**Matching a wanted shear modulus within a set of crystals of space group C2/m**

Among 12 crystals of space group C2/m, we look for one with a shear modulus of 34 GPa, to within 3 GPa. Calculations use PET-OMat-S in UPET, one candidate per run. We start from the volume per atom of each candidate, known from earlier calculations:

```json
[
  {"candidate": "NiCu6", "volume per atom (Å³)": 11.601},
  {"candidate": "Sc4In3N7", "volume per atom (Å³)": 12.178},
  {"candidate": "AlGaNi4Re2", "volume per atom (Å³)": 12.615},
  {"candidate": "Y3Al4N7", "volume per atom (Å³)": 11.569},
  {"candidate": "YIn5N6", "volume per atom (Å³)": 13.354},
  {"candidate": "Ag3Mo5", "volume per atom (Å³)": 16.405},
  {"candidate": "Ag2SnPbS4", "volume per atom (Å³)": 21.514},
  {"candidate": "ZnCu6", "volume per atom (Å³)": 12.114},
  {"candidate": "Hf4CdPt", "volume per atom (Å³)": 20.590},
  {"candidate": "KScGa8", "volume per atom (Å³)": 20.651},
  {"candidate": "Co2Ni3Si10", "volume per atom (Å³)": 13.006},
  {"candidate": "Sn6Te3Se2S", "volume per atom (Å³)": 29.708}
]
```

The choice is guided by earlier results for crystals of space group C2/m, where a larger volume per atom mostly went along with a lower shear modulus.

1. We start with KScGa8. Its shear modulus comes out as 19 GPa.
2. Because the result is too low, Ag3Mo5 is calculated next. Its volume per atom of 16.405 Å³ is smaller, and it yields 32 GPa.

The result is close enough to 34 GPa, so we have found the crystal we were after.